# Finding the biaxial strain in the (100) plane at which BaSn2PbO6 (Amm2) reaches a target mean nearest-neighbour distance

I looked for the biaxial strain in the (100) plane that brings the mean nearest-neighbour distance of BaSn2PbO6 (Amm2) to 2.134 Å, within 0.002 Å, using PBEsol in SIESTA and trying one setting after another. I should add that I can only run the calculations at -4.5, -3, -1.5 and 0 % and at nothing in between.

The first setting was 0 %, with a result of 2.173 Å.
Since the value was too high and stretching a crystal usually moves its atoms apart, the sensible next step was −3 %. It gave 2.150 Å.
From a linear estimate based on the last two runs, the target should lie near −5.1 %, so I went to the nearest available setting, −4.5 %, and got 2.134 Å.
Since this lies within the tolerance, the search was complete after three runs.